The question is at which biaxial strain in the (111) plane the volume per atom of ZnS (zinc blende) comes to 19.692 Å³, within 0.030 Å³. It was answered by calculations with r2SCAN using VASP. The settings available for the runs are limited to -1, -0.5, 0, +0.5 and +1 %.

The search was begun at 0 %, where 19.541 Å³ was obtained. Because stretching a crystal usually gives it more volume, a value that is too low indicates on which side the next setting should lie. Accordingly, +0.5 % was tried, with a result of 19.674 Å³. The target of 19.692 Å³ was thus met within the tolerance, and no further runs were made.